## Tuning the ionisation energy of Sn3Se4S2 (single layer) through the share of Sn replaced by Ge

My goal was an ionisation energy of 5.919 eV for Sn3Se4S2 (single layer), within 0.020 eV, by adjusting the share of Sn replaced by Ge. I did the calculations in VASP 6.6.1 at the PBEsol level. I can't choose the setting freely. The runs can be done at 0, 33.3, 50 and 83.3 % and at no other values.

My first run, at 83.3 %, gave 5.732 eV.

The value from my first run was too low, and that run had used the last setting available in that direction. That left one side only, so I tried 50 % and got 5.817 eV.

Following a straight line through the last two results, I expected the target near 10 %. So I tried 0 %, the nearest setting, and got 6.046 eV.

The last two runs, joined by a straight line, point to about 28 %. I went with 33.3 %, the closest I could do, which gave 5.933 eV.

Close enough to the target, so I stopped here.

Listed in the order I made them, these are all the runs mentioned above.

```
share replaced (%)  ionisation energy (eV)
83.3                                 5.732
50                                   5.817
0                                    6.046
33.3                                 5.933
```